Here the question is at which share of Ge replaced by Si the lattice parameter a of Ge (R-3) comes to 9.4160 Å (within 0.0200 Å). Calculations with r2SCAN in VASP provide the answer. Runs are available at 0, 12.5, 50, 87.5 and 100 % and at no other settings.

At 50 %, the starting point, the result is 9.6419 Å. Since the result is too high and one run alone does not show the direction, a second run followed at 12.5 %. It yields 9.8072 Å. This was a step in the wrong direction. Going to the other side instead, at 100 %, gives 9.4243 Å. With 9.4243 Å at 100 %, the target of 9.4160 Å is met. The search took three runs.